**Finding the biaxial strain in the plane normal to [001] that gives ZnGeP2 (chalcopyrite) a chosen shortest interatomic distance**

Our task is to find the biaxial strain in the plane normal to [001] at which ZnGeP2 (chalcopyrite) has a shortest interatomic distance of 2.324 Å, within 0.001 Å. Calculations with PBEsol, run in the unnamed plane-wave code, will answer it. The choice is restricted to -3, -2.25, -1.5, -0.75 and 0 %, since these are the only settings at which a run can be made.

The search opens with a run at -3 %, which gives 2.312 Å. So far the value is too low. Physics gives a clear hint here: stretching a crystal usually moves its atoms apart. Following that hint, we move to -1.5 % and obtain 2.324 Å. The search is finished, since this value is close enough to 2.324 Å. It took two runs.